Looking through crystals that contain nitrogen for the band gap we are after

We have 12 crystals that contain nitrogen. We want one with a band gap of 3.848 eV, give or take 0.100 eV. Each candidate is calculated separately with GLLB-SC in GPAW. One point on the geometry. The structures come from an earlier relaxation with PBE.

The mean atomic mass is available for all candidates. Here are the values:

```json
[
  {"candidate": "Ge2SiN4", "structure": "Imma", "mean atomic mass (u)": 32.77},
  {"candidate": "InAlN2", "structure": "Pmc2_1", "mean atomic mass (u)": 42.45},
  {"candidate": "Si2Ge3SnN8", "structure": "P1", "mean atomic mass (u)": 36.06},
  {"candidate": "YInN2", "structure": "P4/nmm", "mean atomic mass (u)": 57.94},
  {"candidate": "Si3Ge3N8", "structure": "Pm", "mean atomic mass (u)": 29.59},
  {"candidate": "Zr5SnN8", "structure": "R-3m", "mean atomic mass (u)": 49.06},
  {"candidate": "Sc2AlGaB2N6", "structure": "Cm", "mean atomic mass (u)": 24.36},
  {"candidate": "GeSnN2", "structure": "Ima2", "mean atomic mass (u)": 54.84},
  {"candidate": "Hf5GeN8", "structure": "Pm", "mean atomic mass (u)": 76.94},
  {"candidate": "ScInN2", "structure": "R-3m", "mean atomic mass (u)": 46.95},
  {"candidate": "Ge3Sn3N8", "structure": "R3", "mean atomic mass (u)": 49.01},
  {"candidate": "Sc2InN3", "structure": "Immm", "mean atomic mass (u)": 41.13}
]
```

Here is a rule of thumb for crystals that contain nitrogen. When the mean atomic mass is higher, the band gap is mostly smaller. Earlier results support this, and we use it to choose.

The first candidate is Si3Ge3N8. Its band gap comes out at 4.919 eV. Too high. We move to InAlN2, whose mean atomic mass is higher at 42.45 u. That gives 2.412 eV. Use the last two results for a linear estimate. It gives a mean atomic mass near 35.08 u. The best match left is Si2Ge3SnN8, at 36.06 u, which gives 3.220 eV. The last two results define a straight line. That line reaches the target near a mean atomic mass of 31.09 u. So we take Ge2SiN4, at 32.77 u, and get 3.917 eV. That is close enough to the target. This crystal is the one, and it took four runs to find.